**How the volume per atom of TiPd4Ge (P-6m2) depends on pressure: status of the search**

The question for TiPd4Ge (P-6m2) is at which pressure its volume per atom reaches 14.440 Å³, within 0.030 Å³. I am answering it with AM05 calculations in VASP 6.6.1. My runs are restricted to 0, 3, 6 and 9 GPa.

I started at 0 GPa, which gives 14.672 Å³. The value so far was too high. Since pressure lowers the volume per atom, I moved to 6 GPa, on the side this points to, and obtained 14.236 Å³.

The linear estimate from the last two runs is about 3.2 GPa. At 3 GPa, the nearest setting I can use, the result is 14.444 Å³. This result lies within the tolerance, and I ended the search at this point.

The runs described in this report are summarised below in the order they were made.

```
pressure (GPa)  volume per atom (Å³)
0                             14.672
6                             14.236
3                             14.444
```